Task: among 8 crystals of space group R-3m, find one with an effective hole mass of 0.491 mₑ, within 0.030 mₑ. The effective hole mass is calculated one candidate at a time with rVV10 in the unnamed code.

Below, the minimum direct gap of each candidate, taken from earlier calculations.

| candidate | minimum direct gap (eV) |
|---|---|
| MgSc2Se4 | 1.81 |
| Tl2O | 0.44 |
| La2SeCl2F2 | 2.48 |
| InS | 0.33 |
| Sc2SnTe4 | 0.76 |
| GeBi2Te4 | 0.50 |
| PbAs2Te2S2 | 0.36 |
| GeBiSbTe4 | 0.39 |

For crystals of space group R-3m, a larger minimum direct gap has mostly come with a larger effective hole mass in earlier results, and the choice uses this.

The first candidate is MgSc2Se4. Its effective hole mass comes out as 1.362 mₑ. Too high. A crystal with a smaller minimum direct gap comes next: InS, at 0.33 eV. It gives 0.133 mₑ. Linear estimate from the last two results: a minimum direct gap near 0.76 eV. Of the remaining candidates, Sc2SnTe4, at 0.76 eV, comes nearest. Result: 0.484 mₑ. This is the crystal that was looked for.